To find where the density of Si3Ge5 (P3m1) comes to 3.938 g/cm³, within 0.004 g/cm³, we vary the biaxial strain in the (0001) plane and calculate each setting with GFN1-xTB in tblite 0.8.0. Only the settings 0, +0.5, +1 and +1.5 % are available for calculation.

We start at 0 % and obtain 3.962 g/cm³. The current value is too high. It is known that stretching a crystal usually lowers its density, so the search shifts to +0.5 % and finds 3.935 g/cm³. That is within the tolerance, so the search stops here.